The question is: what biaxial strain in the (001) plane brings the in-plane stress of HfO2 (Pnma) to -11.661 GPa, to within 1.000 GPa? The calculations use MS-B86bl in VASP 6.6.1. The available settings are -2.4, -1.2, +1.2 and +2.4 %. Values between them cannot be run.

Run 1 is at -1.2 % and gives -5.538 GPa.

The next run uses -2.4 % and gives -11.688 GPa. This choice follows from two facts: the value so far is too high, and more stretching needs more tensile stress.

The result meets the target of -11.661 GPa within the tolerance. The search stops here.

Exactly -11.661 GPa would lie at about -2.39 %, by interpolation between the runs.